Search for a target mean nearest-neighbour distance among crystals of space group P3_121

The aim is to find which of 11 crystals of space group P3_121 has a mean nearest-neighbour distance of 2.662 Å, within 0.040 Å. The mean nearest-neighbour distance is calculated for one candidate at a time with PET-OMAD-S in UPET. The table below lists each candidate together with its mean atomic mass, which is already known.

| candidate | mean atomic mass (u) |
|---|---|
| GeO2 | 34.9 |
| CdS | 72.2 |
| HfO2 | 70.2 |
| Te | 127.6 |
| CdSe | 95.7 |
| BeH2 | 3.7 |
| HgS | 116.3 |
| BeF2 | 15.7 |
| SnO2 | 50.2 |
| AlPO4 | 20.3 |
| SiO2 | 20.0 |

Among crystals of space group P3_121, earlier calculations indicate that those with a higher mean atomic mass generally also have a larger mean nearest-neighbour distance, and the selection was made on this basis.

1. For the first candidate, GeO2, the mean nearest-neighbour distance comes out as 1.752 Å.
2. The result lies below the target, so HgS, whose mean atomic mass is higher at 116.3 u, is calculated next. It yields 2.647 Å.

Its value lies within the tolerance, and it is thus the crystal sought.